Matching a wanted elastic constant C44 within crystals that contain gallium

The question here is which of 15 crystals that contain gallium has an elastic constant C44 of 51.0 GPa, within 4.0 GPa. We calculate the elastic constant C44 for one candidate at a time, using PBEsol in VASP 6.6.1. The table below gives the formation energy for each candidate, taken from earlier calculations.

```
candidate	structure	formation energy (eV/atom)
AlGa2As2P	I-4m2	-0.3743
ScAlGa2S6	R3	-1.0074
SrGa2Pt3	P6/mmm	-0.8659
Al2GaInSb4	R3m	-0.0898
Ga2BP3	P3m1	-0.1928
Ga5SbAs2P2	I-4m2	-0.2725
GaIn2Sb3	P3m1	-0.0731
RbHf2GaO6	P4/mmm	-2.7265
AlGaAu2O4	R-3m	-1.6061
Ti2GaC	R-3m	-0.8013
Y2Sc5GaN8	P4/mmm	-1.7114
ScAl2GaO6	P-3m1	-2.9311
Ga3InP4	P-4m2	-0.3350
Ga2TeS2	I4_1md	-0.5664
GaAsS4	I-4	-0.2615
```

In crystals that contain gallium, as earlier results show, the elastic constant C44 mostly decreases as the formation energy becomes higher. This served as our guide in the search.

We start with GaAsS4, which gives 24.4 GPa.

To bring the value up, we take SrGa2Pt3, which has a lower formation energy (-0.8659 eV/atom). This gives 60.7 GPa.

A straight-line estimate through the latest two results gives a formation energy of about -0.7044 eV/atom. Of the candidates not yet calculated, Ti2GaC lies nearest, at -0.8013 eV/atom, and yields 87.0 GPa.

Here the result for Ti2GaC went against the trend in formation energy, moving away from the target. We take this into account and continue. To bring the value down, we take Ga5SbAs2P2, which has a higher formation energy (-0.2725 eV/atom). This gives 53.4 GPa.

Since this crystal meets the target, we stop here.